The biaxial strain in the (001) plane at which the band gap of SiC7 (P-43m) reaches 3.59 eV, within 0.03 eV, was determined from G0W0@PBE calculations performed with VASP 6.6.1. The atomic positions and cell parameters had been optimized with PBE before these calculations were performed. No runs are possible at settings other than 0, +0.8, +1.6 and +2.4 %.

The first calculation, performed at 0 %, yielded 3.80 eV. The first run sat at the edge of the available settings and exceeded the target. The search therefore moved inward to +0.8 %, where the result was 3.58 eV. The target of 3.59 eV is thus met within the tolerance, and the search was concluded after two runs.